## A target change in volume per atom among point defects in crystals that contain tungsten

To find which of 11 point defects in crystals that contain tungsten reaches a change in volume per atom of 4.9 % within 0.1 %, calculations with r2SCAN+D3(BJ) in VASP 6.6.1 are made candidate by candidate.

The distance to the site's neighbours of each candidate is known from earlier calculations and is listed below.

```
candidate	crystal structure	defect	mean distance to neighbours (Å)
W2Mo2SeS7	P3m1	4.76% P	2.402
Ta2W2TeSe7	Cm	I-doped, cell of 24 atoms	2.785
W2Te3S	Pm	25% Sb	2.589
W3MoS8	P-6m2	Sb-doped, cell of 36 atoms	2.772
WMoSe2S2	P-6m2	P-doped, cell of 24 atoms	2.419
WMo3Se5S3	P3m1	Sb-doped, cell of 36 atoms	2.727
NbWMo2Se8	P-6m2	S-doped, cell of 36 atoms	2.414
W3MoSe8	P-6m2	Sb-doped, cell of 36 atoms	2.738
W4TeSe7	Pm	12.5% Bi	2.849
W2Mo2Se3S5	P3m1	Sb-doped, cell of 36 atoms	2.741
W4SeS7	P3m1	Cl-doped, cell of 36 atoms	2.542
```

Earlier results for point defects in crystals that contain tungsten show that those with a larger distance to the site's neighbours mostly have a larger change in volume per atom, which guides the choice among these candidates.

For W2Te3S with 25% Sb, the first candidate, the result is 2.7 %.

The value falls short, so the choice falls on a larger distance to the site's neighbours: I-doped Ta2W2TeSe7 (2.785 Å) yields 1.5 %.

Contrary to the rule of thumb, I-doped Ta2W2TeSe7 moved the result away from the target. The distance to the site's neighbours therefore does not decide everything, and the search continues. Next, because the value is too low, comes W4TeSe7 with 12.5% Bi, whose distance to the site's neighbours of 2.849 Å is larger. Its result is 4.9 %.

The crystal thus meets the target within the tolerance, and the search ended.